Picking a crystal by its transverse speed of sound from crystals of space group P31m

Here the search runs over crystals, not settings: 12 crystals of space group P31m, each calculated in turn with PBEsol in the unnamed plane-wave code, until one has a transverse speed of sound of 1.56 km/s within 0.08 km/s.

This table lists the known mean atomic mass of each candidate.

\begin{tabular}{lr}
\hline
candidate & mean atomic mass (u) \\
\hline
ScIn5N6 & 59 \\
Mg3SiGe2P3N3 & 32 \\
Al3GaIn2P6 & 47 \\
AlGa3In2N6 & 46 \\
Si3Ge6SnPb2 & 88 \\
MgZn2Cd3O6 & 49 \\
Cd6SeS5 & 76 \\
Cd6Se5S & 92 \\
MgZn5Te3S3 & 69 \\
Ga6P5N & 49 \\
ZrTi2Zn3N6 & 39 \\
Cd6Te3Se2S & 104 \\
\hline
\end{tabular}

We can use a trend from earlier results: in crystals of space group P31m, a higher mean atomic mass usually comes with a lower transverse speed of sound. The calculation for Cd6Se5S, the first candidate, gives 1.66 km/s. The result is above the target, so we move to a higher mean atomic mass. The crystal Cd6Te3Se2S, at 104 u, gives 1.58 km/s. This crystal meets the target within the tolerance, and the search ends after two runs.